Which of 17 crystals that contain tellurium has a band gap of 0.193 eV, within 0.030 eV? Candidates are calculated one after another with vdW-DF-cx in Quantum ESPRESSO. Structural relaxation preceded these calculations and was done with PBE+D3(BJ). Known values of mean atomic mass for all candidates are listed below.

```
candidate     structure  mean atomic mass (u)
MoTeS               R3m                 85.20
ScAsTeSe2           R3m                 81.08
TiSnTe4            P2/m                112.83
PdTeSe             P3m1                104.33
TaTeS               R3m                113.54
Mo4Te2Se3S3          Pm                 81.01
Bi2Te3             R-3m                160.15
In3Te4             R-3m                122.12
ScInTeSe2           R3m                 89.06
Al2Ga2Te2SeS       P3m1                 69.96
Pt4Te2Se3S3          Pm                114.05
HfSiTe4          Cmc2_1                119.50
InSbTe3              Cm                123.88
GaSbTeSe2           R3m                 95.41
Ga4Te2SeS          P3m1                 80.64
Al4Te2SeS          P3m1                 59.27
La3Sc2GaTe9        P31m                114.98
```

For crystals that contain tellurium, earlier results show that the band gap is mostly smaller where the mean atomic mass is higher. This rule guides which candidate comes next.

1. The first candidate is TaTeS, with a band gap of 0.000 eV.
2. With the result too low, GaSbTeSe2 is chosen for its lower mean atomic mass of 95.41 u. It returns 0.000 eV.
3. Since the result falls short of the target, Ga4Te2SeS follows, its mean atomic mass being lower at 80.64 u. The result is 0.428 eV.
4. From a linear estimate the target lies near a mean atomic mass of 88.75 u. Among the candidates left, ScInTeSe2 at 89.06 u is closest. It returns 0.189 eV.

That value meets the target of 0.193 eV, so this crystal is the one looked for.